## Selecting from crystals of space group R-3m a crystal with a chosen basal-plane lattice thermal conductivity at 300 K

We now seek, among 10 crystals of space group R-3m, a crystal with a basal-plane lattice thermal conductivity at 300 K of 13 W/(m K), allowing 1 W/(m K). The basal-plane lattice thermal conductivity at 300 K is obtained with PET-OMAD-S in UPET 0.3.1 for one candidate after another.

We begin from the Debye temperature of the candidates, available from earlier calculations and listed below.

```
candidate   elastic Debye temperature (K)
Mg3ZnSi2O8                          763.7
YSc2In2N5                           592.2
ScAl2InN4                           767.5
Al4C3                               871.1
NaInS2                              323.7
CsBiTe2                             133.4
CsLaSe2                             170.3
RbLaS2                              226.3
GaAlN2                              834.0
KLaS2                               254.0
```

Earlier results for crystals of space group R-3m show that those with a higher Debye temperature mostly have a higher basal-plane lattice thermal conductivity at 300 K. This guides the choice of the next candidate.

For NaInS2, the first candidate, the calculation gives a basal-plane lattice thermal conductivity at 300 K of 3 W/(m K).

The value falls short, so we pick ScAl2InN4, whose Debye temperature is higher at 767.5 K. It yields 13 W/(m K).

The result meets the target of 13 W/(m K) within the tolerance, and this crystal is the one sought.